## Which biaxial strain in the (100) plane sets the volume per atom of MgCd2Te2S (Imm2) to a given value

Calculations with PET-OMat-S in UPET 0.3.1 were used to find the biaxial strain in the (100) plane at which the volume per atom of MgCd2Te2S (Imm2) is 31.6 Å³, within 0.1 Å³. There are no runs outside 0, +1, +2 and +3 %, so intermediate settings cannot be checked.

The initial calculation at +3 % gives 32.8 Å³. The last value is too high, and stretching a crystal usually gives it more volume. The next setting is therefore +2 %, with a result of 32.4 Å³. From a linear estimate the target lies at about 0.0 %, so next is 0 %, the closest available. It gives 31.7 Å³. The target was 31.6 Å³, and this result is within the tolerance, which ends the search.